Selection from crystals that contain silicon by maximum zone-centre phonon frequency without LO shift

Which of 11 crystals that contain silicon has a maximum zone-centre phonon frequency without LO shift of 515.5 cm⁻¹, within 9.0 cm⁻¹, is examined here with r2SCAN in the unnamed plane-wave code, the maximum zone-centre phonon frequency without LO shift being calculated for one candidate at a time. The following table lists the candidates together with their mean nearest-neighbour distance, taken from earlier calculations.

| candidate | structure | mean nearest-neighbour distance (Å) |
|---|---|---|
| SiGe | R-3m | 2.39 |
| SrCdSi | P-6m2 | 2.89 |
| Ti2SiGe | P2/m | 2.61 |
| HfSi2 | I4/mmm | 2.67 |
| VRuSi | half-Heusler | 2.46 |
| ZnCu2SiS4 | Pmn2_1 | 2.20 |
| TiSi | NiAs type | 2.66 |
| TaSi2 | Fddd | 2.53 |
| CoNiSi4 | P4/mmm | 2.30 |
| SiO2 | Imma | 1.60 |
| SiSnAs2 | I-42d | 2.50 |

For crystals that contain silicon, it is known from earlier results that the maximum zone-centre phonon frequency without LO shift is mostly lower where the mean nearest-neighbour distance is larger. This relation served as a guide in the search.

Calculation of SiGe as the first candidate yields 489.5 cm⁻¹. To raise the result, a crystal with a smaller mean nearest-neighbour distance is selected: CoNiSi4 (2.30 Å). Its calculation yields 437.6 cm⁻¹. The rule of thumb is not borne out by CoNiSi4, whose result lies further from the target. Factors other than the mean nearest-neighbour distance are evidently involved, and further candidates are calculated. To raise the result, a crystal with a smaller mean nearest-neighbour distance is selected: ZnCu2SiS4 (2.20 Å). Its calculation yields 516.1 cm⁻¹. The target of 515.5 cm⁻¹ is reached within the tolerance, and the search was completed after three runs with this crystal.